# A target longitudinal speed of sound among crystals of four elements

The search covers 12 crystals of four elements and stops at one whose longitudinal speed of sound is 2.0 km/s, within 0.2 km/s. Calculations use SevenNet-0 in SevenNet, one candidate per run.

For all candidates, the mean atomic mass is known beforehand:

```
candidate	structure	mean atomic mass (u)
Zn2Al3GaO8	R-3m	29.2
YScP2O8	I-4m2	27.0
Na4Ta3SbO12	P-1	47.4
CoNiAsP	P3m1	55.9
Co2NiPtSi4	Pm	60.5
Sr2RuPbO6	P4/mmm	58.0
HfTi2VO8	Cm	37.8
CsInPb2F6	R3	77.6
CsRb3I2Br2	I4/mmm	100.4
CuSi2SnO6	C2/c	33.4
Nb3Mo2C2N3	Amm2	53.7
LuGaAg2O4	C2/m	65.6
```

The choice of candidate follows a trend from earlier results for crystals of four elements: where the mean atomic mass is higher, the longitudinal speed of sound is mostly lower. The search starts with CuSi2SnO6, which gives 5.3 km/s. Since the value is above the target, a crystal with a higher mean atomic mass is chosen next. This is CsInPb2F6, at 77.6 u, and it gives 2.1 km/s. With this value inside the tolerance, the crystal is the one sought, and the workflow finishes after two runs.